Locating the biaxial strain in the (001) plane that sets the strain normal to the plane of InSb (I-4m2)

Calculations with r2SCAN in VASP were used to find the biaxial strain in the (001) plane at which InSb (I-4m2) has a strain normal to the plane of -0.4 %, within 0.1 %. Calculations are available only at -1, -0.5, +0.5 and +1 %.

We started at -0.5 % and obtained 0.4 %. So far the result is too high. It is known that a crystal that is stretched in a plane usually gets thinner across it. The search therefore moves to +1 %. There the value is -0.8 %. From the last two runs, a linear estimate puts the target at about +0.50 %. The run at the nearest setting, +0.5 %, yielded -0.4 %. This meets the tolerance. In total, the search required three runs.

All runs are collected in the following table in chronological order.

```
strain (%)  normal strain (%)
-0.5                      0.4
1                        -0.8
0.5                      -0.4
```